We have 13 crystals of four elements and want one with a minimum direct gap of 2.139 eV, allowing 0.100 eV. Calculations with PBE in PySCF are made for one candidate at a time. Before these calculations, the structures were relaxed with a different method, r2SCAN.

We start from the mean atomic mass of the candidates, known in advance and given in the following table.

<table>
<tr><th>candidate</th><th>structure</th><th>mean atomic mass (u)</th></tr>
<tr><td>LaLuSc2O6</td><td>P-3m1</td><td>49.98</td></tr>
<tr><td>ZrTi2Pb3O9</td><td>P4/mmm</td><td>63.50</td></tr>
<tr><td>LaYSc2O6</td><td>P-3m1</td><td>41.37</td></tr>
<tr><td>Zn7HgTe7Se</td><td>Pm</td><td>101.90</td></tr>
<tr><td>CaTiAl2O6</td><td>R32</td><td>23.79</td></tr>
<tr><td>KScTi2O6</td><td>Fm-3m</td><td>27.58</td></tr>
<tr><td>Sr3ZrTi2O9</td><td>P4/mmm</td><td>39.59</td></tr>
<tr><td>KLaTi2O6</td><td>Fm-3m</td><td>36.97</td></tr>
<tr><td>KTi2BiO6</td><td>Fm-3m</td><td>43.98</td></tr>
<tr><td>SiGeN2O</td><td>Cc</td><td>28.95</td></tr>
<tr><td>Al8Sb3As3P2</td><td>P3m1</td><td>54.24</td></tr>
<tr><td>HfSnSO2</td><td>P4/mmm</td><td>72.25</td></tr>
<tr><td>SrSn2PbO6</td><td>Fm-3m</td><td>62.82</td></tr>
</table>

To choose the next candidate, we use a trend seen in earlier results for crystals of four elements: where the mean atomic mass is higher, the minimum direct gap is mostly smaller.

First we calculate HfSnSO2 and find 0.750 eV. The result is below the target. We therefore try KTi2BiO6, with a lower mean atomic mass of 43.98 u, and obtain 1.492 eV. Since we are below the target, we choose a crystal with a lower mean atomic mass. SiGeN2O, at 28.95 u, gives 3.946 eV. The last two results, joined by a straight line, reach the target at a mean atomic mass of roughly 40.02 u. Sr3ZrTi2O9, with 39.59 u, is the nearest candidate left, and its result is 2.094 eV. At 2.094 eV, Sr3ZrTi2O9 meets the target of 2.139 eV. This ends the search after four runs.